This search looks among 15 crystals that contain platinum for one whose Young's modulus is 398.84 GPa within 10.00 GPa, calculating candidates one by one with PBE in the unnamed plane-wave code.

Values of the volume per atom from earlier calculations are available for all candidates and appear in the table that follows.

```
candidate   structure  volume per atom (Å³)
Mn6PtIr         P-6m2                11.814
Al2CoPt       Heusler                13.331
Pt5Rh3         I4/mmm                15.041
AuPtSn2         P-3m1                22.217
MnPtF6            R-3                14.555
Ba2AuPtAs2      P-6m2                27.318
Al2Cu2Pt         C2/m                13.693
Pt3Ru5           Pmm2                14.475
Cu6PtAs         Fm-3m                13.115
Pt4SiGe          Cmmm                16.435
Cu3PtSn4         P2/m                19.792
Y4NiPt3Sb4      P-43m                23.537
FeHgPt2        P4/mmm                16.105
Li2InPt         F-43m                16.254
PtSnSe2S2        Imm2                24.711
```

Since earlier results for crystals that contain platinum show a larger volume per atom mostly accompanying a lower Young's modulus, the search among them relied on this tendency.

Starting with FeHgPt2, the calculated Young's modulus is 115.38 GPa. With the result too low, the search moves to Cu6PtAs, whose volume per atom of 13.115 Å³ is smaller, and obtains 117.29 GPa. Since the result lies below the target, we turn to a crystal with a smaller volume per atom, namely Mn6PtIr (11.814 Å³), which yields 396.44 GPa. The search thus ends with this crystal as the one that was sought.